Using UPET with PET-OMat-S+D3(BJ), we calculate the volume per atom of one candidate at a time until one of the 15 crystals of space group C2/m comes within 0.80 Å³ of 23.78 Å³.

We do know one thing in advance: the mean atomic mass of each candidate, listed below.

```
candidate   mean atomic mass (u)
AlTe                        77.3
Ca3MnO4                     29.9
As2Te2S                     87.4
RbKLa2Se4                   89.8
ZrHf2S6                     71.2
ScGaO3                      32.5
HfPtS4                      83.6
Ca2Ti2MnO8                  27.6
Sb6Te7Se2                  118.8
GeSn3O8                     46.4
K2MgMnF6                    27.1
VPO5                        23.1
Sc4GaInN6                   37.4
CuAsCl4                     46.7
BiBr3                      112.2
```

We can use what is known about crystals of space group C2/m. In earlier results, those with a higher mean atomic mass mostly had a larger volume per atom, and we choose the next candidate accordingly.

We start with Sc4GaInN6. Its volume per atom is 11.21 Å³. The result is below the target, so the next candidate should have a higher mean atomic mass. We take RbKLa2Se4, whose mean atomic mass is 89.8 u, and get 32.39 Å³. Fitting a straight line through the last two points, we aim for a mean atomic mass of about 68.5 u. That leads us to ZrHf2S6 (71.2 u), which gives 21.60 Å³. A linear estimate from the last two results points to a mean atomic mass near 75.0 u. The closest remaining candidate is AlTe (77.3 u), which gives 30.32 Å³. After four runs, the search ends without a match. The results so far, together with the rule that guided the search, place the wanted crystal at a mean atomic mass between 71.2 u and 77.3 u, but none of the untried candidates falls in that range. The closest result was that of ZrHf2S6, at 21.60 Å³.